Runs with PBEsol in Quantum ESPRESSO 7.5 were made to find the share of O replaced by N at which CaZn3O4 (Amm2) had a lattice parameter c of 8.279 Å, within 0.010 Å. Calculations could be carried out only at 0, 6.25, 12.5 and 25 %.

A first calculation was made at 25 %. The result was 8.481 Å.

A value that was too high came from the first run, which had used the setting at the end of the range. The search therefore continued with 6.25 % on the only side left, and this run gave 8.276 Å. With the result within the tolerance around the target of 8.279 Å, the search was complete after two runs.